I now ask what strain along [100] under uniaxial stress brings the uniaxial stress of AlGaSbAs (Pmm2) to 1.584 GPa, allowing a tolerance of 0.200 GPa. To find out, I carried out a series of PBE calculations in CP2K 2026.2. The available data are limited to the settings -2, -1, +1 and +2 %.

A first calculation at -2 % yields -1.927 GPa. It is known that more stretching needs more tensile stress. With the current value too low, this points me towards -1 %, where the result is -0.943 GPa. A linear estimate from the last two results places the target near +1.6 %. I therefore ran at +2 %, the closest setting available, which gives 1.722 GPa. I thus arrive at +2 %, where the value of 1.722 GPa satisfies the target of 1.584 GPa.